We look among 8 crystals that contain magnesium for one with a formation energy of -1.8814 eV/atom, within 0.0700 eV/atom. Each candidate is calculated separately with PBE in VASP.

The volume per atom of every candidate is already known from previous calculations. The values are collected here:

| candidate | structure | volume per atom (Å³) |
|---|---|---|
| Mg3Pb3Se4S2 | P4mm | 25.2 |
| LiMgSb | half-Heusler | 21.6 |
| NdMg4Ni | Cmmm | 22.3 |
| Mg2Cd3O5 | R3m | 15.1 |
| MgCu2Sn | P6_3/mmc | 17.0 |
| Mg2NbGeO6 | R3 | 11.1 |
| Na2MgSn | P6_3/mmc | 28.2 |
| Mg2HgO3 | Immm | 11.6 |

Previous results for crystals that contain magnesium indicate that the formation energy is mostly higher when the volume per atom is larger. That helps us choose among the candidates. Our first candidate, MgCu2Sn, gives -0.0734 eV/atom. The value exceeds the target. Next is Mg2NbGeO6, with a smaller volume per atom, namely 11.1 Å³. The calculation gives -2.3246 eV/atom. Drawing a straight line through the last two results, we expect the target at a volume per atom of roughly 12.3 Å³. We take Mg2HgO3 (11.6 Å³) and obtain -1.7423 eV/atom. So the search finds nothing. Taken together, the results and the search rule say the volume per atom of the wanted crystal should lie between 11.1 Å³ and 11.6 Å³. When we check the candidates still left, none lies in that range. For the record, the best result was -1.7423 eV/atom, for Mg2HgO3.